This entry determines the biaxial strain in the (100) plane at which Y2AgGe2 (P4/mbm) attains a mean nearest-neighbour distance of 2.7473 Å, within a tolerance of 0.0010 Å. The calculations use PBEsol and were run in CP2K. Only the settings -1, 0, +1 and +2 % are accessible to calculation.

Starting at 0 %, one obtains 2.7440 Å. At this stage the result is too low. It is known that stretching a crystal usually moves its atoms apart, and the search therefore moves to +2 %, where the value is 2.7522 Å. According to a straight line through the last two points, the target lies at about +0.8 %. Of the available settings, +1 % is nearest. It yields 2.7476 Å. This result agrees with the target of 2.7473 Å within the tolerance, and the search ends after three runs.

All runs discussed in this entry are summarised in the table below, in chronological order.

| strain (%) | mean nearest-neighbour distance (Å) |
|---|---|
| 0 | 2.7440 |
| 2 | 2.7522 |
| 1 | 2.7476 |